**Search over pressure for a target lattice parameter a in ZnCuSn2O6 (R3)**

For ZnCuSn2O6 (R3), we searched for the pressure at which the lattice parameter a equals 5.26 Å to within 0.01 Å, using PBE as implemented in the unnamed plane-wave code. Only the settings 0, 4, 8 and 16 GPa are accessible in these calculations.

The first run, at 4 GPa, gives 5.33 Å. At this point the value is too high. It is known that pressure usually shortens the lattice parameters. Following this, we chose 16 GPa, which gives 5.25 Å. This is within the tolerance of the target, and the search ends here. Interpolation between the runs suggests that the value equals 5.26 Å at about 14.50 GPa.